Among 15 crystals that contain fluorine, one with a minimum direct gap of 7.44 eV within 0.20 eV is sought. Candidates are calculated one after the other with AM05 using VASP. Prior to these calculations, the crystal structures were relaxed with PBEsol.

Each candidate is listed below together with its mean atomic mass, which is already known.

```
candidate   structure  mean atomic mass (u)
GaF3             R-3c                    32
CsSO2F           Pnma                    43
Rb4VGaF12       P-3m1                    38
PbClF          P4/nmm                    87
PbIF           P4/nmm                   118
K3GaF6          Fm-3m                    30
SrClF          P4/nmm                    47
K2NaBiF6       P4/mmm                    42
CaClF          P4/nmm                    32
PdF4           I4_1md                    36
BaClF          P4/nmm                    64
Rb4NbGaF12      P-3m1                    41
PbBrF          P4/nmm                   102
K3ScF6          Fm-3m                    28
LiAlF4          P-43m                    18
```

As earlier results for crystals that contain fluorine show, those with a higher mean atomic mass mostly have a smaller minimum direct gap, and this relationship informs the order in which candidates are examined.

For K3GaF6, the first crystal considered, the minimum direct gap comes out as 6.05 eV.

This value is too low, so a crystal with a lower mean atomic mass is considered next: LiAlF4, whose mean atomic mass is 18 u. It gives 7.48 eV.

As this value is within the tolerance of the target, the search is concluded, and this crystal is the one sought.